Using UPET with PET-MAD-S 1.6, I determine at which share of Si replaced by As the lattice parameter a of Si2C (C2/m) is 11.2277 Å, to within 0.0030 Å. My calculations are restricted to the settings 0, 4.17, 6.25 and 12.5 %, so I cannot evaluate any value in between.

At 4.17 %, the first calculation yields 11.2160 Å. This is too low. With only one run, I cannot tell which way to go, so I try 6.25 % next. It gives 11.2270 Å. The result lies within the tolerance. I end the search after two runs.